# Ge3PbTe4 (R3m) and the pressure needed for a target onset of strong absorption

We look for the pressure that brings the onset of strong absorption of Ge3PbTe4 (R3m) to 1.26 eV, within 0.01 eV, using HSE06 calculations in VASP. Each candidate setting must come from this list: 0, 1, 2 and 3 GPa.

We start at 0 GPa and obtain 1.42 eV.

The search starts at an extreme setting, and the value there is too high. That leaves only one direction to go. Setting 1 GPa comes next and yields 1.36 eV.

A straight line through the last two runs reaches the target at about 2.7 GPa. The nearest available setting is 3 GPa, and it gives 1.26 eV.

That is within the tolerance, so the search stops here.